Using r2SCAN+rVV10 in VASP 6.6.1, I calculate the ionisation energy of 16 films with (11-20) faces one at a time until one gives 5.076 eV within 0.050 eV. All structures come from an earlier relaxation with PBE.

The band gap of each candidate is known from earlier calculations and is listed below.

| candidate | crystal structure | film | band gap (eV) |
|---|---|---|---|
| BaCO3(11-20) | R3m | 10.8 Å | 4.542 |
| Pb2SeS(11-20) | R-3m | 8.6 Å | 1.522 |
| Ga5Sb3As2(11-20) | R3m | 8.5 Å | 0.935 |
| Al3GaSb3As(11-20) | R3m | 8.6 Å | 1.041 |
| AlGaAsN(11-20) | R3m | 7.1 Å | 1.057 |
| Mg2BeCd2Te5(11-20) | R3m | 4.5 Å | 2.875 |
| ZnSnAs2(11-20) | P3m1 | 8.4 Å | 0.709 |
| TiSi3C4(11-20) | P3m1 | 7.8 Å | 0.993 |
| MgZnO2(11-20) | P3m1 | 9.9 Å | 2.474 |
| GaP(11-20) | – | 8 Å, P at the surface | 1.993 |
| AlGa2N3(11-20) | P3m1 | 8.0 Å | 1.946 |
| Ge3Sn(11-20) | R3m | 4.2 Å, H-capped | 1.815 |
| Ca3Se2S(11-20) | P-6m2 | 10.2 Å | 2.528 |
| MgZnTe2(11-20) | P3m1 | 6.7 Å | 2.666 |
| GaAlN2(11-20) | P3m1 | 4.8 Å | 1.862 |
| GaAlSb2(11-20) | P3m1 | 6.6 Å | 0.642 |

My choice was guided by earlier results for films with (11-20) faces. In these, a larger band gap mostly comes with a higher ionisation energy. My first calculation is for Ga5Sb3As2(11-20) and gives 4.933 eV. The result is too low. I move to a larger band gap and try AlGaAsN(11-20) (1.057 eV), which gives 5.091 eV. It matches the target of 5.076 eV, so the search ends with this crystal.